**The pressure at which NbP (I4_1md) has the wanted maximum zone-centre phonon frequency without LO shift**

Goal: find the pressure at which NbP (I4_1md) has a maximum zone-centre phonon frequency without LO shift of 397.60 cm⁻¹ (±1.00 cm⁻¹). All runs used PBEsol in VASP. Runs are only available at 0, 3, 6 and 12 GPa.

I started at 0 GPa and got 390.36 cm⁻¹. The value from the first run, at the edge of the available settings, is too low. That leaves one direction only, and 3 GPa gives 397.59 cm⁻¹. This is within the tolerance, and the search is done.